Which of 9 crystals that contain palladium had a Fermi velocity of 6.66 ×10⁵ m/s, within 0.20 ×10⁵ m/s? To find out, we calculated the Fermi velocity of one candidate at a time, using vdW-DF-cx in VASP. The volume per atom of each candidate was already known from earlier calculations. We listed these values in the table below.

```
candidate         volume per atom (Å³)
NiPdPtRu (Pmmm)                  13.46
Pd2BiSb (P-6m2)                  21.31
AgPd (R-3m)                      15.55
Pd2BiAs (P-6m2)                  19.83
FePd (R-3m)                      13.30
CuPd (R-3m)                      13.23
FePd (CsCl type)                 13.56
PdPt (R-3m)                      14.86
AgPd2Sn (P-6m2)                  19.14
```

We used a trend seen in earlier results for crystals that contain palladium: those with a larger volume per atom mostly had a higher Fermi velocity. This guided which candidate we picked.

We started with Pd2BiAs. Its Fermi velocity was 8.19 ×10⁵ m/s. Too high. We moved to a crystal with a smaller volume per atom and chose AgPd2Sn, at 19.14 Å³. Its result was 6.65 ×10⁵ m/s. The value lay within the tolerance, so this crystal was the one, and the search was complete after two runs.